**Finding the share of Al replaced by Sc at which AlN (wurtzite) reaches a target density**

The question: at which share of Al replaced by Sc does the density of AlN (wurtzite) reach 3.42 g/cm³, within 0.02 g/cm³? We answer it with LDA calculations in CP2K 2026.2. The available settings are 0, 16.7, 83.3 and 100 %. No other values can be run.

The search begins at 0 %, where the value is 3.35 g/cm³.
As the first run was made at an end of the range and fell short, there is just one direction left to explore. Trying 16.7 % gives 3.42 g/cm³.
This meets the target of 3.42 g/cm³. The search took two runs.